I look among 10 crystals of two elements for one with a minimum direct gap of 4.115 eV within 0.100 eV, calculating each candidate in turn with HSEsol in VASP. Before these calculations, the structures were relaxed with PBE. Below, the candidates are listed with their known mean atomic mass.

```
candidate	structure	mean atomic mass (u)
BaTe	rock salt	132
TiO2	Pbcn	27
SiO2	P6_3/mmc	20
SiSn	wurtzite	73
RuTe2	Pnnm	119
Si2Ge	P3m1	43
TiO2	fluorite	27
MgTe	zinc blende	76
PdP2	C2/c	56
SiGe3	P6_3mc	61
```

I chose candidates with this in mind: among crystals of two elements, earlier results show that the minimum direct gap is mostly smaller where the mean atomic mass is higher.

1. SiO2 comes first, and its minimum direct gap is 7.163 eV.
2. Too high, so next comes MgTe with a higher mean atomic mass of 76 u, giving 2.995 eV.
3. A straight line through the last two results puts the target at a mean atomic mass of about 61 u. Of the remaining candidates, SiGe3 comes nearest (61 u), and it gives 0.688 eV.
4. The result for SiGe3 moved away from the target, against the rule of thumb, so the mean atomic mass is not all that counts. I continue the search. Since the value is below the target, I choose TiO2 (Pbcn), whose mean atomic mass is lower at 27 u. Its result is 4.134 eV.

This crystal meets the target of 4.115 eV, which ends the search.